A search of crystals of space group P6_3/mmc for a prescribed maximum zone-centre phonon frequency without LO shift

The aim is to identify, among 12 crystals of space group P6_3/mmc, a crystal with a maximum zone-centre phonon frequency without LO shift within 20.0 cm⁻¹ of 230.5 cm⁻¹. The maximum zone-centre phonon frequency without LO shift is obtained with PET-OMat-S in UPET 0.3.1 for a single candidate at a time. Known in advance for all candidates is the mean atomic mass, as listed here:

| candidate | mean atomic mass (u) |
|---|---|
| Al2Re | 80 |
| CeIrAs | 136 |
| NiPtGe | 109 |
| SrAuAs | 120 |
| AlMoN2 | 38 |
| NbW2C3 | 83 |
| Nb2Co3Ni | 70 |
| TiCuN2 | 35 |
| BaAgBi | 151 |
| Be3GeC2 | 21 |
| Zr2MoC | 73 |
| YTi2N | 50 |

Earlier results for crystals of space group P6_3/mmc show that those with a higher mean atomic mass mostly have a lower maximum zone-centre phonon frequency without LO shift. This guides the choice of candidates.

The first calculation concerns Zr2MoC, and the result is 582.7 cm⁻¹. Since the value is too high, CeIrAs is calculated next, its mean atomic mass (136 u) being higher. The result is 228.1 cm⁻¹. This crystal therefore meets the requirement, and the search ends.